The search covers 11 crystals of three elements, looking for a volume per atom of 15.717 Å³ give or take 0.500 Å³. Each candidate is calculated in turn, with PET-OMat-S in UPET. Each candidate's mean atomic mass is known beforehand. The values are as follows.

```
candidate,mean atomic mass (u)
Si3GeC2 (C222_1),30
CuScO2 (P6_3/mmc),35
In6PN5 (Cm),66
MgCu2S2 (I4/mmm),43
ZnSiAs2 (R3m),61
NiCuTe2 (R-3m),94
GaInAs2 (P-4m2),84
GeSb2Se4 (I-4m2),90
YFeS3 (cubic perovskite),48
Zr2CN (Fmmm),52
NiPtSi (P3m1),94
```

Earlier results suggest a rule for crystals of three elements. Those with a higher mean atomic mass mostly show a larger volume per atom, and the next candidate is picked accordingly. Starting with Si3GeC2, the result is 13.506 Å³. That is too low, so next comes a crystal with a higher mean atomic mass: MgCu2S2, at 43 u. It gives 15.784 Å³. This crystal is the one sought. The search is complete after two runs.